Objective: the thickness of a film with (10-11) faces at which AlB2 (P6/mmm) has a surface energy of 1.277 J/m², to within 0.001 J/m². Method: SevenNet-l3i5 as implemented in SevenNet 0.13.0. Calculations are available only at the following settings: 6.1, 10.2, 14.2 and 18.3 Å.

An initial run at 6.1 Å gives 1.529 J/m².

An extreme setting was tried first. Its result was too high, which leaves only the settings on one side of it. Of these, 14.2 Å is run next and gives 1.277 J/m².

As this is within tolerance of the target value, no further runs are needed.